**Selecting a crystal from crystals of space group P4_2/mnm by its band gap**

To find which of 8 crystals of space group P4_2/mnm reaches a band gap of 2.27 eV within 0.08 eV, the candidates are calculated in turn with PBEsol in FLEUR MaX-R8.1. The calculations start from structures that were relaxed earlier with HSE06. The search is guided by the mean atomic mass, which is known for each candidate and listed here.

| candidate | mean atomic mass (u) |
|---|---|
| ScN | 29.5 |
| BeO | 12.5 |
| AlN | 20.5 |
| MgSe | 51.6 |
| GaN | 41.9 |
| CdS | 72.2 |
| MgTe | 76.0 |
| BeS | 20.5 |

In earlier results for crystals of space group P4_2/mnm, the band gap mostly falls as the mean atomic mass rises, so that a higher mean atomic mass goes with a smaller band gap. The candidates are chosen accordingly.

The first calculation is for BeO. Its band gap comes out as 7.17 eV. The last result exceeds the target, so MgTe is calculated next, with a higher mean atomic mass of 76.0 u. It gives 2.32 eV. The search is complete after two runs, because this crystal matches the target within the tolerance.